The goal is the pressure that brings the density of Cu2O (Pn-3m) to 6.31 g/cm³, within 0.02 g/cm³. We calculate with r2SCAN in VASP. Runs exist only at the following settings: 0, 2, 4 and 6 GPa.

A first run at 0 GPa returns 6.16 g/cm³. The value so far is too low. Since pressure raises the density, the search moves to 2 GPa, which gives 6.25 g/cm³. Drawing a straight line through the last two results, we expect the target at about 3.3 GPa. The run at 4 GPa, the nearest option, yields 6.34 g/cm³. Between 2 GPa and 4 GPa the result passes the target of 6.31 g/cm³, but both values stay outside the tolerance and no further setting is available. The best result is 6.34 g/cm³, at 4 GPa. A straight line through the two results reaches the target at about 3.3 GPa.